For Si3Ge2SnN8 (Pm) we search for the biaxial strain in the (001) plane that gives a density of 4.414 g/cm³ within 0.010 g/cm³. Each run is a MACE-MPA-0 calculation in MACE 0.3.16. Runs are possible only at -2.4, -1.2, 0, +1.2 and +2.4 %.

Starting point: 0 %, which gives 4.483 g/cm³.

Our last value was too high, and since stretching a crystal usually lowers its density, we know where to look next. The run at +2.4 % gives 4.359 g/cm³.

A linear estimate from the last two runs points to about +1.3 %. We run at the closest available setting, +1.2 %, and get 4.417 g/cm³.

This is within the tolerance, and the search is complete after three runs.

Below is the full list of runs, in the same order as they were made.

| strain (%) | density (g/cm³) |
|---|---|
| 0 | 4.483 |
| 2.4 | 4.359 |
| 1.2 | 4.417 |